## Finding the strain along [010] under uniaxial stress that gives SiGe7 (Amm2) a chosen mean nearest-neighbour distance

Calculations with PET-MAD-S 1.6 in UPET 0.3.1 are used to answer one question: at which strain along [010] under uniaxial stress does SiGe7 (Amm2) reach a mean nearest-neighbour distance of 2.432 Å, within 0.001 Å? Runs can only be made at -1, 0, +1 and +2 %.

At +1 %, the starting point, the value comes out as 2.437 Å. Here the result is too high. Since stretching a crystal usually moves its atoms apart, we can tell where to look rather than guess. The next run uses -1 %, and it yields 2.426 Å. A straight line through the last two runs reaches the target at about +0.1 %. The nearest available setting is 0 %, which gives 2.432 Å. That is close enough to 2.432 Å, and we can stop here.